### InBiBr6 (single layer): the biaxial strain in its plane that gives the wanted ionisation energy

The aim is an ionisation energy of 7.001 eV for InBiBr6 (single layer), within 0.009 eV. The biaxial strain in its plane required is searched for with LDA in SIESTA. No settings other than 0, +1.2, +2.4 and +4.8 % were considered in the runs.

At 0 %, the first run yields 6.954 eV.
The first run was made at the extreme setting and gave a value that is too low, so only settings on one side remain. The next run, at +1.2 %, gives 7.001 eV.
This is within the tolerance, and the search is ended.